Goal: find one of 10 crystals that contain gallium with a band gap of 1.12 eV, within 0.10 eV. Candidates are calculated one by one with LDA in SIESTA. The crystal structures were relaxed with HSE06 before these calculations. The mean atomic mass is already known for each candidate:

\begin{tabular}{lr}
\hline
candidate & mean atomic mass (u) \\
\hline
MgGa2SiAs4 (Ama2) & 61.4 \\
TaGaO4 (P2/c) & 52.4 \\
ScGa2InO6 (Imm2) & 39.5 \\
GaAlAs2 (I-42d) & 61.6 \\
Sc3Ga3WO12 (R3) & 37.9 \\
ZnGa2CdCu2S6 (P1) & 53.1 \\
Ga3CuP2Te2 (P-4m2) & 73.7 \\
Ga6Cu2As3PTe4 (Fmm2) & 82.0 \\
Ga3CuAs2Te2 (P-4m2) & 84.7 \\
AlGaAg2O4 (P-3m1) & 47.1 \\
\hline
\end{tabular}

The choice follows a trend seen in earlier results for crystals that contain gallium. When the mean atomic mass is higher, the band gap is mostly smaller.

First candidate: Sc3Ga3WO12. Result: 3.31 eV.

The result is above the target. Next is GaAlAs2, whose mean atomic mass is higher, at 61.6 u. It gives 1.15 eV.

The search is complete. This is the crystal it was looking for.